Question: at which thickness of a film with (100) faces does the mean nearest-neighbour distance of W2MoSi6 (C2/m) reach 2.561 Å, within 0.004 Å? Calculations with PBEsol in VASP are used to find out. Calculations are limited to 3.9, 7.8, 11.7 and 15.6 Å.

Run 1, at 11.7 Å, yields 2.551 Å.

Since the value is too low and the trend is unknown, a test run follows at 7.8 Å: 2.535 Å.

Since the value moved away from the target, 15.6 Å on the opposite side is tried: 2.562 Å.

That is within the tolerance of the target, so the search stops here.